# ZnAl4Pd (I422): adjusting the biaxial strain in the (100) plane to match a given volume per atom

Here is a search problem. For ZnAl4Pd (I422), at which biaxial strain in the (100) plane does the volume per atom come to 16.046 Å³ within 0.030 Å³? The runs use PBE in VASP. For this exercise, a calculation can be done at -1.2, 0, +1.2 and +2.4 %, but not in between or beyond these values.

The first run, at 0 %, gives 16.267 Å³.

The current value is too high, and stretching a crystal usually gives it more volume. Both together point to -1.2 % as the next setting. Running it gives 16.047 Å³. The result falls within the tolerance, so the search is finished after two runs.